Using PET-MAD-S 1.6 in UPET, I looked for the biaxial strain in the (001) plane at which the strain normal to the plane of Mg3ZnO4 (Pm-3m) equals 0.6 % to within 0.1 %. The settings available to me were limited to -1.6, -0.8, +0.8 and +1.6 %.

The first calculation, at +0.8 %, comes out at -0.5 %.

So far the value was too low. It is well established that a crystal that is stretched in a plane usually gets thinner across it, so the next setting to try was -0.8 %, and it gave 0.6 %.

Since this is within the tolerance, there was no need for another run.